### Screening of aluminium-doped crystals that contain tin for a chosen substitution energy

Among 8 aluminium-doped crystals that contain tin, we search for one with a substitution energy of 1.12 eV within 0.06 eV. Candidates are computed one by one using PBE in Quantum ESPRESSO 7.5.

Earlier calculations give the distance to the site's neighbours of each candidate, as listed below.

| candidate | crystal structure | defect | mean distance to neighbours (Å) |
|---|---|---|---|
| GeSnTeS | R3m | Al-doped, cell of 28 atoms | 2.3749 |
| HfGe2SnO8 | I-4 | Al-doped, cell of 48 atoms | 1.8211 |
| BeSnAs2 | R3m | Al-doped, cell of 28 atoms | 2.4718 |
| La3Sn | Cu3Au type | Al-doped, cell of 32 atoms | 3.5502 |
| Si3Sn | R3m | Al-doped, cell of 28 atoms | 2.4938 |
| Sn4As3P | Pm-3m | Al-doped, cell of 32 atoms | 2.7239 |
| GeSnO4 | P2/c | Al-doped, cell of 24 atoms | 1.9298 |
| InCo3SnS2 | R-3m | Al-doped, cell of 28 atoms | 2.5728 |

Among aluminium-doped crystals that contain tin, a larger distance to the site's neighbours has mostly gone with a higher substitution energy in earlier results. The choice of candidates follows this trend.

Starting with Al-doped Si3Sn yields 0.13 eV. A larger distance to the site's neighbours is needed, and Al-doped La3Sn (3.5502 Å) is calculated next, returning 1.15 eV. This crystal is the one sought, and the search ends after two runs.